## Tuning the band gap of Si2N2O (Cmc2_1) by biaxial strain in the (100) plane

This search looks for the biaxial strain in the (100) plane at which Si2N2O (Cmc2_1) has a band gap of 5.059 eV, within 0.020 eV. Each run uses PBE+D3 in GPAW 26.7.0. Geometries were taken from a PBEsol relaxation done beforehand. Runs are available only at 0, +1, +2 and +3 %.

Starting at +1 %, the calculation gives 4.952 eV.

This is too low. One run does not show which way to go, so a second run is made at +3 %. It gives 4.682 eV.

The last two runs, joined by a straight line, point to about +0.2 %. The next run is at 0 %, the nearest setting. It gives 5.062 eV.

The target of 5.059 eV is reached within the tolerance. The search ends here after three runs.